At what pressure does ZrN (rock salt) have a Fermi velocity of 10.501 ×10⁵ m/s, within 0.020 ×10⁵ m/s? This is determined by calculation, using PBEsol in the unnamed plane-wave code. Only the settings 0, 4, 8 and 16 GPa are available for calculation.

At 8 GPa the result is 10.628 ×10⁵ m/s. The result exceeds the target, but one run cannot show the trend. A second run at 4 GPa gives 10.506 ×10⁵ m/s. This is within tolerance of the target, so the search ends after two runs.